Candidates from a set of 11 crystals of four elements are calculated in turn, with PBEsol+U in VASP 6.6.1, until one has a mean nearest-neighbour distance within 0.02 Å of 2.62 Å.

For all candidates, the mean atomic mass is known in advance. The values are as follows.

```
candidate   structure  mean atomic mass (u)
Cs2MgZnF6       Fm-3m                  46.9
Ba2ZrTiO6       Fm-3m                  51.0
Al2CuAuS4         I-4                  55.3
Mg3Zn3SeS5       P3m1                  42.4
Cd3SnSe2S2       P3m1                  84.8
MgMnTeSe         Pmm2                  71.5
MgZnTeSe         Pmm2                  74.1
SrEuMg4Sb4       P2/m                  82.4
TiZnSb2S6          R3                  54.9
TiCdSb2S6          R3                  59.6
AlInCu2O4        C2/m                  41.6
```

Earlier results for crystals of four elements show that those with a higher mean atomic mass mostly have a larger mean nearest-neighbour distance. This guides the choice.

The first candidate is Cs2MgZnF6. Its mean nearest-neighbour distance comes out as 2.26 Å.

A value below the target calls for a higher mean atomic mass. The choice is MgMnTeSe, whose mean atomic mass is 71.5 u, and its result is 2.63 Å.

The result matches the target of 2.62 Å within the tolerance. This crystal is the one looked for.